## KCdSb (P4/nmm): adjusting the biaxial strain in the (001) plane to obtain a set volume per atom

The aim of this part was to find the biaxial strain in the (001) plane at which the volume per atom of KCdSb (P4/nmm) reached 30.8 Å³, within 0.1 Å³. To answer this, calculations were run with PET-MAD-S 1.6 in UPET. Because runs were possible at -3, -2, -1 and 0 % only, the search was restricted to this set of settings.

I started at -2 %, which gave 31.2 Å³. At this point the value was too high. From physics, stretching a crystal usually gives it more volume. Following this, -3 % was run next and gave 30.8 Å³. As this was close enough to 30.8 Å³, the search was finished.